### Picking one of the crystals that contain lanthanum to match an effective hole mass

Among 13 crystals that contain lanthanum, I searched for an effective hole mass of 1.551 mₑ within 0.070 mₑ, running PBEsol in CP2K for one candidate at a time. Before these calculations, all crystal structures were relaxed with r2SCAN. Known band gaps from earlier calculations, per candidate:

| candidate | structure | band gap (eV) |
|---|---|---|
| LaYTa2O8 | C2 | 3.990 |
| LaLuTa2O8 | P2 | 3.979 |
| La2Lu2N3F3 | Pm | 1.084 |
| KLaGeO4 | P4/nmm | 1.394 |
| LaHfNO2 | I2_12_12_1 | 2.341 |
| LaLuMgO4 | I4mm | 2.761 |
| LaScB2S6 | R-3 | 1.811 |
| LaScGa2O6 | I-42m | 3.113 |
| LaLuO3 | R-3c | 3.671 |
| LaZrNO2 | I2_12_12_1 | 2.119 |
| LaTiNO2 | Pmma | 0.699 |
| LaYSe3 | Pnma | 1.741 |
| KLaHf2O6 | Amm2 | 3.414 |

Previous results for crystals that contain lanthanum say that a larger band gap mostly means a larger effective hole mass, at least within this group. The search relies on that. The first run, for LaZrNO2, gives 1.162 mₑ. Below target, so the next candidate has a larger band gap: LaLuMgO4 at 2.761 eV. It gives 2.145 mₑ. Linear estimate from the last two points: band gap about 2.373 eV. Nearest candidate left: LaHfNO2 at 2.341 eV. Result: 1.174 mₑ. Nothing found. Going by the data collected and the rule the search follows, the window for band gap is 2.341 eV to 2.761 eV, and no remaining candidate sits inside it. The nearest value came from LaHfNO2: 1.174 mₑ.